The aim is to find the biaxial strain in the (0001) plane at which Nb3WS8 (P-6m2) has a volume per atom of 18.0 Å³, to within 0.1 Å³. Calculations were performed with PBE+D3(BJ) using VASP. The search is restricted to the computed settings, namely -1, 0, +1 and +2 %.

A first calculation at 0 % gives 18.4 Å³. As stretching a crystal usually gives it more volume, and the value obtained so far was too high, the search continued with −1 %. The result was 18.0 Å³. The search therefore ends, having required two runs in total.